Which of the 9 crystals that contain antimony has an effective hole mass of 0.603 mₑ, to within 0.020 mₑ? Calculations with PBE+D3 in SIESTA answer this, taking one candidate at a time.

Known band gap of the candidates (earlier calculations):

| candidate | band gap (eV) |
|---|---|
| Ag3SbO3 (R3c) | 1.822 |
| Sb2SeSI2 (Pmc2_1) | 1.218 |
| Al4SbAsP2 (Cm) | 0.814 |
| Al2SbAs (P3m1) | 0.583 |
| Al5SbAs4 (Cm) | 1.191 |
| BiSb3Te2Se4 (Pm) | 0.316 |
| Al3SbAsP (Imm2) | 1.165 |
| Sb4SeS3I4 (Pm) | 1.315 |
| Al3InSb2As2 (Cmm2) | 0.564 |

Among crystals that contain antimony, a larger band gap has in earlier results mostly gone with a larger effective hole mass. The choice of candidates follows this rule. The first candidate is Al4SbAsP2, with an effective hole mass of 0.253 mₑ. Since the value lies below the target, Sb4SeS3I4 is chosen for its larger band gap of 1.315 eV. It yields 0.732 mₑ. From a straight line through the two latest results, the band gap sought is about 1.180 eV, so Al5SbAs4, whose band gap of 1.191 eV is nearest among those remaining, is calculated next. It gives 0.379 mₑ. A straight line through the last two results puts the target at a band gap of about 1.270 eV. Of the crystals left, Sb2SeSI2 comes nearest, with 1.218 eV, and gives 0.600 mₑ. The target of 0.603 mₑ is met by Sb2SeSI2, at 0.600 mₑ, after four runs.